## Ni3RuSi2Ge2 (Pm): biaxial strain in the (001) plane needed for a given mean nearest-neighbour distance

Target: a mean nearest-neighbour distance of 2.3483 Å (within 0.0008 Å) for Ni3RuSi2Ge2 (Pm). The biaxial strain in the (001) plane is varied and each setting is calculated with MACE-MPA-0 in MACE. The answer is limited to the computed settings, which are -3, -2, -1 and 0 %.

At -1 %, the starting point, the result is 2.3536 Å. So far the value is too high. It is known that stretching a crystal usually moves its atoms apart. Accordingly -3 % is tried next and yields 2.3421 Å.

The last two results, joined by a straight line, point to about -1.9 %. At -2 %, the nearest setting, the result is 2.3478 Å. The run at -2 % gives 2.3478 Å, which meets the target of 2.3483 Å.